The question is which biaxial strain in the (100) plane brings the volume per atom of Cd2Hg2Te3S (Pm) to 32.58 Å³, with a tolerance of 0.04 Å³. It is answered with PBE+D3(BJ) calculations in VASP 6.6.1. No runs can be made at settings other than -2.4, -1.2, 0, +1.2 and +2.4 %.

The search begins at 0 %, which gives 32.38 Å³. The last result is too low. Given that stretching a crystal usually gives it more volume, the search moves to +2.4 %. This setting yields 32.69 Å³.

A straight line through the last two runs reaches the target at about +1.5 %. The nearest available setting is +1.2 %, which gives 32.57 Å³. With this result the target of 32.58 Å³ is met within the tolerance, after three runs in total.

The table lists the runs above in the sequence in which they were made.

```
strain (%)  volume per atom (Å³)
0                          32.38
2.4                        32.69
1.2                        32.57
```